Search over strain along [0001] under uniaxial stress for the mean nearest-neighbour distance of In5As2P3 (R3m)

Calculations with PBEsol in VASP determine the strain along [0001] under uniaxial stress at which the mean nearest-neighbour distance of In5As2P3 (R3m) comes to 2.5799 Å, within 0.0006 Å. Runs are available only at 0, +0.5, +1 and +1.5 %.

A first calculation at 0 % yields 2.5683 Å. So far the value was too low. The next setting, +1 %, lies on the side indicated by the fact that stretching a crystal usually moves its atoms apart. Its result was 2.5763 Å. A linear estimate points to roughly +1.45 %, so the next run is at the nearest setting, +1.5 %. It gives 2.5803 Å. After three runs, the setting +1.5 % gives 2.5803 Å, which meets the target of 2.5799 Å.